For GaAlN2 (P-4m2), the mean nearest-neighbour distance is to be brought to 1.8828 Å, within 0.0020 Å, by choosing the thickness of a film with (100) faces. Calculations with PET-OMat-S in UPET at different settings settle the question. Here the available settings are 4.7, 7.9, 11 and 14.1 Å, and results exist for no others.

We begin at 4.7 Å and obtain 1.8590 Å. We started at one end of the available settings, and the value there is too low. Only the settings on the opposite side can help, so the next run uses 11 Å and yields 1.8936 Å.

The target now lies between the results at 4.7 Å and 11 Å, so the next run is at 7.9 Å, between the two. It gives 1.8839 Å. This is within the tolerance, so the search ends here after three runs.